This entry seeks the biaxial strain in its plane at which WS2 (single layer) has an electron affinity of 3.647 eV. A deviation of 0.020 eV is accepted. The runs use HSE06@PBE in GPAW. Relaxation of the structures was done separately, with PBE. The permitted settings are 0, +0.5, +1 and +2 %. Runs at other settings are not possible.

A first calculation at +1 % yields 3.754 eV. This is too high. One run does not show which way to go. A second run at +2 % gives 3.938 eV. The last two runs define a straight line. It meets the target at about +0.42 %. At +0.5 %, the nearest setting, the value is 3.659 eV. The result matches the target of 3.647 eV within the tolerance. The search stops after three runs.